Which of 11 crystals of space group I-4 has a Young's modulus of 61.7 GPa, within 4.0 GPa? To answer this, the Young's modulus is calculated with PET-MAD-S 1.6 in UPET for one candidate after another.

Earlier calculations give the mean nearest-neighbour distance of each candidate, as listed below.

```
candidate   mean nearest-neighbour distance (Å)
Cu2HgSiSe4                               2.3866
Zn5Te4Se                                 2.5591
Mg2SiSnN4                                1.8847
Ga5Sb4N                                  2.3147
K2ZnSiSe4                                2.5622
MgAg2GeSe4                               2.4722
MgAg2GeTe4                               2.6872
BPO4                                     1.4752
InCuSn2P4                                2.3881
MgAg2GeS4                                2.3409
BeHgSn2As4                               2.4199
```

In earlier results for crystals of space group I-4, the mean nearest-neighbour distance and the Young's modulus mostly move in opposite directions, so that a larger mean nearest-neighbour distance tends to mean a lower Young's modulus. The candidates are picked with this in mind.

A first calculation for BPO4 gives a Young's modulus of 138.9 GPa.

Since the value is too high, the next choice is Mg2SiSnN4, with a larger mean nearest-neighbour distance of 1.8847 Å. The result is 216.9 GPa.

For Mg2SiSnN4, the value moved away from the target rather than toward it. The mean nearest-neighbour distance is therefore not all that counts, and the search goes on. Since the value is too high, the next choice is MgAg2GeTe4, with a larger mean nearest-neighbour distance of 2.6872 Å. The result is 36.1 GPa.

From the last two results, a straight line reaches the target at a mean nearest-neighbour distance of roughly 2.5736 Å. The remaining candidate closest to this is K2ZnSiSe4, at 2.5622 Å, and it gives 31.0 GPa.

With K2ZnSiSe4, the value moved away from the target despite the rule of thumb, so the mean nearest-neighbour distance is not the whole story. The search carries on from here. Since the value is too low, the next choice is Cu2HgSiSe4, with a smaller mean nearest-neighbour distance of 2.3866 Å. The result is 61.2 GPa.

With this result, the search for a crystal near 61.7 GPa is complete.